**Identifying one of the crystals that contain germanium with a specified minimum direct gap**

Among 11 crystals that contain germanium, a crystal with a minimum direct gap of 1.921 eV is sought, within a tolerance of 0.200 eV. Each candidate is calculated in turn, with PBE in VASP. For each candidate, the mean nearest-neighbour distance is available from earlier work and is summarised here.

```
candidate          mean nearest-neighbour distance (Å)
Si4GePbN8 (Pm)                                   1.780
Zr2SiGeO8 (I-4m2)                                1.777
Ge2As2Te4S (Cm)                                  2.598
ZrZn4Si2GeN8 (P1)                                1.867
La2SiGeO7 (Cm)                                   1.826
CsGeI2Cl (Pmmm)                                  3.086
ZrSiGe2O8 (Pmmm)                                 1.885
Ge3Sn2Te5 (Cm)                                   2.926
K2Au2GeSe4 (Fddd)                                2.660
Ca2CdGeO5 (Pmm2)                                 1.992
ZrHfGeSnO8 (I-4)                                 1.944
```

For crystals that contain germanium, previous results indicate that the minimum direct gap is mostly smaller when the mean nearest-neighbour distance is larger. This is used to order the candidates. The first calculation, for Zr2SiGeO8, yielded 4.709 eV. Too high. Following the rule of thumb, K2Au2GeSe4 was chosen next for its larger mean nearest-neighbour distance of 2.660 Å, and it gave 1.306 eV. The straight line through the two latest results met the target at a mean nearest-neighbour distance of about 2.500 Å, and Ge2As2Te4S, at 2.598 Å, was the nearest candidate left. It gave 0.184 eV. For Ge2As2Te4S, the result moved in the wrong direction. This shows that the mean nearest-neighbour distance is not all that matters. The search continues with the remaining candidates. As the value is too low, the search moved to a smaller mean nearest-neighbour distance, choosing Ca2CdGeO5 (1.992 Å). The calculation gave 1.834 eV. This identifies the crystal in question, and no further candidates were examined.